**Which of the crystals of space group Pmm2 has the required phonon-limited resistivity at 300 K**

Which of 15 crystals of space group Pmm2 has a phonon-limited resistivity at 300 K of 10.62 μΩ cm, within 1.00 μΩ cm? To answer this, we calculate the phonon-limited resistivity at 300 K of one candidate after another with PBEsol in the unnamed code. We begin from the values of Fermi velocity found in earlier calculations, which are given for each candidate in the table.

| candidate | mean Fermi velocity (×10⁵ m/s) |
|---|---|
| Mo2SiC | 4.06 |
| PtRuW2 | 4.32 |
| TaWC2 | 3.70 |
| AgPtW2 | 4.04 |
| InAu3 | 11.52 |
| Ag3Au | 11.36 |
| NbMoN2 | 4.68 |
| AgIrW2 | 3.94 |
| HfNbN2 | 3.40 |
| AgIrWMo | 3.92 |
| NiIrSi2 | 5.45 |
| Ni2SiGe | 5.89 |
| Cu3Au | 8.47 |
| TaMoN2 | 4.53 |
| CuPtMo2 | 3.72 |

For crystals of space group Pmm2, earlier results indicate that the phonon-limited resistivity at 300 K is mostly lower where the Fermi velocity is higher. The choice of candidate is guided accordingly.

1. We begin with Mo2SiC, for which the calculation gives 28.55 μΩ cm.
2. Too high a value calls for a higher Fermi velocity. The next candidate is Cu3Au, at 8.47 ×10⁵ m/s, and it yields 3.48 μΩ cm.
3. As the result is too low, we proceed to NiIrSi2, whose Fermi velocity of 5.45 ×10⁵ m/s is lower. The calculation gives 24.10 μΩ cm.
4. The value lies above the target, which points to a crystal with a higher Fermi velocity. For Ni2SiGe, with 5.89 ×10⁵ m/s, the result is 10.14 μΩ cm.

The result matches the target of 10.62 μΩ cm within the tolerance, so this is the crystal we were looking for.